To find which of 13 crystals that contain phosphorus has a band gap of 1.4 eV within 0.1 eV, I calculated the candidates one by one using VASP at the mBJ level. All structures had first been relaxed using PBE. The following table gives the known mean atomic mass for every candidate.

```json
[
  {"candidate": "In4AsP3 (Amm2)", "mean atomic mass (u)": 78.4},
  {"candidate": "Al3PN2 (Imm2)", "mean atomic mass (u)": 23.3},
  {"candidate": "InPS3 (Immm)", "mean atomic mass (u)": 48.4},
  {"candidate": "GaIn3P4 (P-43m)", "mean atomic mass (u)": 67.3},
  {"candidate": "GaIn5P6 (Pm)", "mean atomic mass (u)": 69.1},
  {"candidate": "Ga6SbAs4P (R3)", "mean atomic mass (u)": 72.6},
  {"candidate": "TaNb3P4 (P1)", "mean atomic mass (u)": 72.9},
  {"candidate": "Al3As2P (I-4m2)", "mean atomic mass (u)": 43.6},
  {"candidate": "Ga2In3As2P3 (Cm)", "mean atomic mass (u)": 72.7},
  {"candidate": "GaAlP2 (P-4m2)", "mean atomic mass (u)": 39.7},
  {"candidate": "La4PN3 (Pm-3m)", "mean atomic mass (u)": 78.6},
  {"candidate": "Ga4SbAsP2 (Cm)", "mean atomic mass (u)": 67.2},
  {"candidate": "TaNbP2 (Imm2)", "mean atomic mass (u)": 84.0}
]
```

The choice was guided by earlier results for crystals that contain phosphorus, in which a higher mean atomic mass mostly came with a smaller band gap.

1. A first calculation for In4AsP3 gave 1.0 eV.
2. This is too low, so I turned to a crystal with a lower mean atomic mass: GaIn5P6, whose mean atomic mass is 69.1 u. It gave 1.4 eV.

With this result inside the tolerance, this crystal is the one sought, found after two runs.